Search among crystals of space group R3m that contain nitrogen for a target elastic constant C13

Among 11 crystals of space group R3m that contain nitrogen, a crystal with an elastic constant C13 of 46 GPa (tolerance 6 GPa) is sought. Each candidate is calculated separately with MACE-MPA-0 in MACE.

For each candidate, the formation energy from earlier calculations is as follows.

| candidate | formation energy (eV/atom) |
|---|---|
| Hf2Ti2N3 | -1.54 |
| Zr2Hf3CN4 | -1.65 |
| Ti2NbVN4 | -1.38 |
| Hf3TiC3N | -1.21 |
| Ga3In2N5 | -0.22 |
| Al5As2P2N | -0.53 |
| Al8P7N | -0.62 |
| ScB4N5 | -0.92 |
| Sc2GaIn2N5 | -0.64 |
| InBSbN | 0.10 |
| Ti2Nb2VN5 | -1.30 |

The choice is guided by earlier results for crystals of space group R3m that contain nitrogen: in these, the elastic constant C13 is mostly lower where the formation energy is higher.

Run 1, Sc2GaIn2N5: 85 GPa. Since the value exceeds the target, the search moves to a higher formation energy. Al5As2P2N, at -0.53 eV/atom, gives 65 GPa. Above target. Selecting a higher formation energy: Ga3In2N5, formation energy -0.22 eV/atom, result 62 GPa. The value is too high. InBSbN, with its higher formation energy of 0.10 eV/atom, is calculated next and yields 42 GPa. This crystal is the one sought, and the search ends.